The share of Ge replaced by Si at which the mean nearest-neighbour distance of Ge2AsP (single layer) reaches 2.325 Å within 0.002 Å is sought. It is determined by PBE calculations with GPAW 26.7.0. Runs are restricted to 0, 16.7, 50, 83.3 and 100 %, and no other settings can be used.

Starting at 16.7 %, the result is 2.381 Å. Too high. A second run at 83.3 % is needed to establish the direction and gives 2.329 Å.

The direction was right, but the change was too small. At 100 %, further on, 2.317 Å is obtained. The target of 2.325 Å is bracketed by the adjacent settings 83.3 % and 100 %, neither of which is close enough. The best available result is therefore 2.329 Å, from 83.3 %. A straight line between the two results reaches 2.325 Å at approximately 89 %.

All runs described above are listed below in the order in which they were made.

\begin{tabular}{lr}
\hline
share replaced (\%) & mean nearest-neighbour distance (Å) \\
\hline
16.7 & 2.381 \\
83.3 & 2.329 \\
100 & 2.317 \\
\hline
\end{tabular}